The question is which pressure brings the volume per atom of Si5GeC6 (P3m1) to 10.517 Å³ within 0.010 Å³. It is answered by runs with PET-MAD-S 1.6 in UPET. The available settings are limited to 0, 2, 4 and 6 GPa.

The first run, at 4 GPa, gives 10.420 Å³.

So far the value is too low. It is known that pressure lowers the volume per atom. This points to 2 GPa as the next setting. The result is 10.517 Å³.

This lies within the tolerance. The search ends after two runs.